# Finding a target volume per atom for Ag (fcc) by varying the isotropic strain

We want to find the isotropic strain at which Ag (fcc) has a volume per atom of 14.8 Å³, allowing 0.1 Å³ either way. Each run is a calculation with LDA in the unnamed plane-wave code. Runs are available at -3, -2.5, -2, -1.5, -1, -0.5, 0, +0.5, +1, +1.5 and +2.5 % and at no other settings.

We start at +1.5 % and get 16.7 Å³. The result is too high, and a stretched lattice has more volume per atom. Following that, we choose 0 % for the next run and obtain 16.0 Å³. A linear estimate from the last two runs points to about -2.57 %. The nearest setting available is -2.5 %, and there the result is 14.8 Å³. This is within the tolerance of the target, so the search ends here after three runs.